Searching among crystals of three elements for a target band gap

Here the search runs over 12 crystals of three elements, seeking a band gap of 1.32 eV within 0.10 eV. We compute one candidate at a time, with HSEsol in VASP 6.6.1. The geometries used here come from an earlier relaxation with PBE.

For each candidate the mean atomic mass is known in advance, as shown in the following table.

```
candidate          mean atomic mass (u)
Sc3InN4 (Cmmm)                     38.2
PbSnS2 (R-3m)                      97.5
AgBiO2 (P6_3/mmc)                  87.2
ScGaN2 (P3m1)                      35.7
Ba3WS6 (Fm-3m)                     78.8
MgAuP (P-62m)                      84.1
LaScO3 (I4/mcm)                    46.4
Cd4HgTe5 (Imm2)                   128.8
TiSiO4 (Pmn2_1)                    23.3
Ti3Bi4O12 (C2/m)                   61.7
Li2GeS3 (Cc)                       30.4
ScInN2 (P-3m1)                     46.9
```

In earlier results for crystals of three elements, candidates with a higher mean atomic mass have mostly had a smaller band gap, which points the search in a useful direction.

Our first choice is Li2GeS3. Its band gap is 3.41 eV. To bring the value down, we pick Ba3WS6, whose mean atomic mass of 78.8 u is higher. This yields 0.58 eV. The linear estimate from the last two results places the target near a mean atomic mass of 66.1 u. The closest remaining candidate is Ti3Bi4O12, at 61.7 u, which yields 3.11 eV. There is no match, then. According to both the search rule and the results in hand, the crystal we want ought to have a mean atomic mass somewhere between 61.7 u and 78.8 u. None of the untried candidates lies between those values. Of everything computed, Ba3WS6 came closest, at 0.58 eV.